This study identifies, by calculation, the biaxial strain in the (0001) plane required for the strain normal to the plane of AlGaIn2O6 (R3) to equal 1.73 % within 0.20 %. All runs use PET-OMat-S as implemented in UPET 0.3.1. The settings considered here are limited to -2, -1, +1 and +2 %.

Starting at -1 %, we obtain 0.77 %.

The result to date is too low. It is established that a crystal that is stretched in a plane usually gets thinner across it, so the search continues with -2 %, for which a value of 1.62 % is obtained. This value meets the target within the tolerance, and no further calculations are required.